**Electron affinity of films with (010) faces that contain tellurium: search for a target value**

Calculations with PBE in Quantum ESPRESSO determine the electron affinity of 10 films with (010) faces that contain tellurium, one at a time, until one comes to 3.76 eV, within 0.02 eV. Below is the band gap of each candidate, taken from earlier calculations.

| candidate | crystal structure | film | band gap (eV) |
|---|---|---|---|
| ZnHg2Te3(010) | Imm2 | 13.8 Å | 0.52 |
| TlAgTe(010) | Pnma | 9.9 Å | 1.24 |
| Sb2Te2S(010) | C2/m | 4.1 Å | 1.49 |
| RbKLa2Te4(010) | C2/m | 4.7 Å | 2.36 |
| BiSb3Te3Se3(010) | Cm | 4.2 Å | 1.50 |
| Cd5Te3Se2(010) | Cm | 6.9 Å | 1.42 |
| GeSnSb2Te5(010) | Cm | 6.2 Å | 0.78 |
| SbAsTe2S(010) | C2/m | 4.0 Å | 1.34 |
| Zn4TeSeS2(010) | Cm | 8.1 Å | 2.03 |
| Zn4CdTeS4(010) | R3m | 4.0 Å | 2.49 |

Earlier data on films with (010) faces that contain tellurium show that the electron affinity is mostly smaller where the band gap is larger. This holds for films with (010) faces that contain tellurium and directs the search.

The first candidate is Zn4CdTeS4(010), with an electron affinity of 3.41 eV.

This is too low, so a crystal with a smaller band gap is next: RbKLa2Te4(010), at 2.36 eV. It gives 2.58 eV.

Contrary to the rule, RbKLa2Te4(010) leads away from the target. The band gap alone does not decide the outcome, and the search continues. With the value too low, the next candidate is GeSnSb2Te5(010), with a smaller band gap (0.78 eV). It yields 3.75 eV.

The search ends with this crystal, which meets the target of 3.76 eV after three runs.